The strain along [110] under uniaxial stress at which the mean nearest-neighbour distance of SrCaRu2O6 (I-42m) reaches 2.056 Å, within 0.001 Å, was sought by calculations at the PBEsol level with VASP 6.6.1. For this search, computations are limited to the settings -2.25, -1.5, -0.75 and 0 %.

The starting point was −1.5 %, for which 2.060 Å was found.
So far the result is too high. It is known that stretching a crystal usually moves its atoms apart. Accordingly, −2.25 % is chosen as the next setting, and 2.056 Å is obtained.
This lies within the tolerance, and the search is ended.